The question here: at what biaxial strain in the (010) plane does the band gap of SiGeO4 (C2) reach 3.504 eV, within 0.020 eV? We answer it with PBE calculations in VASP. In this set of calculations, runs are possible at 0, +1, +2 and +3 % and nowhere in between.

The first run, at +1 %, gives 3.773 eV. This lies above the target. To see which way the value moves, we run at +3 % as well and get 3.501 eV. This lands close enough to 3.504 eV, and we stop. Interpolated between the runs, the setting for exactly 3.504 eV comes out near +2.98 %.